We look for a crystal among 8 elemental crystals whose density of states near the Fermi level is 1.266 states/eV per atom, to within 0.040 states/eV per atom. Each candidate is calculated separately with PBE+D4, using VASP 6.6.1. Previous calculations provide the volume per atom of all candidates, and we summarise them in the table that follows.

| candidate | structure | volume per atom (Å³) |
|---|---|---|
| Cs | bcc | 111.527 |
| S | Pm-3m | 16.478 |
| Au | fcc | 17.294 |
| K | bcc | 70.470 |
| Sr | bcc | 51.822 |
| Ca | I4/mmm | 40.548 |
| La | I4/mmm | 35.126 |
| Se | Pm-3m | 21.774 |

Among elemental crystals, a larger volume per atom mostly goes with a higher density of states near the Fermi level, as earlier results show. We use this to choose which candidate to calculate.

1. The first calculation, for Sr, gives 1.183 states/eV per atom.
2. The value falls short of the target. A candidate with a larger volume per atom is K (70.470 Å³), and its result is 0.725 states/eV per atom.
3. The result for K moved away from the target, against the rule of thumb. So the volume per atom is not all that counts. We continue the search. Since we are below the target, we move to a larger volume per atom. Cs, at 111.527 Å³, gives 1.277 states/eV per atom.

That meets the target of 1.266 states/eV per atom, so the search stops with this crystal.